## Minimum direct gap of Li2PdH4 (I4/mmm) as a function of biaxial strain in the (001) plane

Which biaxial strain in the (001) plane gives Li2PdH4 (I4/mmm) a minimum direct gap of 2.08 eV, within 0.01 eV? Runs with PBE in FLEUR MaX-R8.1 settle it. Calculations can be done at -3, -1.5, 0, +1.5 and +3 % and at no other setting.

First run: −3 %, result 2.13 eV.

Starting at the extreme setting left a value that is too high. Every remaining setting lies on one side. The next run uses 0 % and gives 2.08 eV.

That result is close enough to 2.08 eV. The search stops after two runs.